Among 9 crystals that contain copper, the search looks for a maximum zone-centre phonon frequency without LO shift of 219.4 cm⁻¹, within 7.0 cm⁻¹. Each candidate receives its own calculation with PET-OMat-S in UPET. For every candidate, the mean atomic mass is already known and appears in the table.

| candidate | mean atomic mass (u) |
|---|---|
| Ni3Cu2AuSn2 (Pm) | 92 |
| Al4CuIr (P4/mmm) | 61 |
| NiCu4Ag2 (I4mm) | 76 |
| Cu2AuAsS4 (P-42m) | 66 |
| CdCuAgSiTe4 (I-4) | 103 |
| VCuCl2F (P2/m) | 41 |
| Cu7W (Fm-3m) | 79 |
| NiCuPdSn (Pmm2) | 87 |
| Cu3Pt7 (C2) | 156 |

Among crystals that contain copper, a higher mean atomic mass mostly goes with a lower maximum zone-centre phonon frequency without LO shift, according to earlier results. The search uses this to choose candidates.

A calculation for Cu7W, the first candidate, gives a maximum zone-centre phonon frequency without LO shift of 248.6 cm⁻¹.

The value is too high, so NiCuPdSn, with a higher mean atomic mass of 87 u, comes next and gives 216.8 cm⁻¹.

This crystal is the one the search looks for, so the search stops here.